## CdF2 (fluorite): search over pressure for a target mean nearest-neighbour distance

Calculations with LDA in ABINIT 10.8.3 were used to find the pressure that brought the mean nearest-neighbour distance of CdF2 (fluorite) to 2.2789 Å, within 0.0030 Å. Only the settings 0, 2.5, 5 and 10 GPa were available for runs.

The first run, at 0 GPa, gave 2.2937 Å. Since the value was too high and pressure usually brings the atoms closer together, the setting was moved to 5 GPa. That run gave 2.2663 Å. The last two results, joined by a straight line, put the target near 2.7 GPa. The next run was at 2.5 GPa, the closest available, and gave 2.2793 Å. This result was close enough to the target of 2.2789 Å, within the tolerance, and the search was finished.